## Choice of the share of Zn replaced by Cu for a given density of states near the Fermi level of Zn4SiSn3P8 (C2)

This section finds the share of Zn replaced by Cu that gives Zn4SiSn3P8 (C2) a density of states near the Fermi level of 0.42 states/eV per atom. The tolerance is 0.01 states/eV per atom. WC calculations in SIESTA are used. All structures had first been relaxed using r2SCAN. The choice of setting is limited to 25, 50, 75 and 100 %.

A first calculation at 50 % yields 0.37 states/eV per atom. Too low. A second run at 100 % is needed to see the trend. It gives 0.44 states/eV per atom.

Drawing a straight line through the last two results gives about 86 %. At 75 %, the nearest setting, the result is 0.42 states/eV per atom. That is close enough to 0.42 states/eV per atom. No further runs are needed.